Searching among films that contain titanium for a crystal with a chosen electron affinity

Target for this search: an electron affinity of 4.842 eV, within 0.100 eV, among 8 films that contain titanium. Candidates are calculated in turn with PBE+U in SIESTA 5.4.2. As input, the calculations used structures previously relaxed with PBEsol. Listed here is band gap for the candidates, as found in earlier calculations.

| candidate | crystal structure | film | band gap (eV) |
|---|---|---|---|
| Ti5S2O8(001) | – | 12 Å, S at the surface | 1.2 |
| TiO2(110) | rutile | 13.0 Å | 2.4 |
| HfTiO4(010) | P2_12_12 | 5.1 Å | 3.2 |
| Sr2HfTiO6(100) | I4/m | 11.2 Å | 3.3 |
| TiGeO4(010) | Cmmm | 6.4 Å | 2.2 |
| ZrTiO4(100) | C2/m | 5.1 Å | 2.5 |
| Sr2ZrTiO6(100) | I4/m | 8.4 Å | 3.2 |
| Ti5Se2O8(001) | – | 12 Å, Se at the surface | 0.7 |

Guiding the choice is a rule from earlier results for films that contain titanium: as band gap rises, electron affinity mostly falls.

1. For the first candidate, ZrTiO4(100), the electron affinity comes out at 2.933 eV.
2. Since the result is too low, Ti5S2O8(001) is chosen next for its smaller band gap of 1.2 eV, and it gives 5.342 eV.
3. Since the result is too high, TiGeO4(010) is chosen next for its larger band gap of 2.2 eV, and it gives 5.512 eV.
4. Against the rule of thumb, TiGeO4(010) lands further from the target, which shows that band gap alone does not decide. The search continues. Since the result is above the target, TiO2(110) is chosen next for its larger band gap of 2.4 eV. Its result is 4.801 eV.

This crystal is the one that was looked for, and the search ends here.